Sought: the pressure at which AlGa3B2N6 (Cm) has a lattice parameter b of 2.94 Å, within 0.01 Å. Calculations with PBEsol in VASP 6.6.1. Calculations can be run at 0, 4, 8 and 12 GPa and at no other settings.

First run at 0 GPa gives 2.98 Å. It is known that pressure usually shortens the lattice parameters. With the value too high, this favours 8 GPa, which gives 2.94 Å. The search is complete after two runs, as this result lies within tolerance.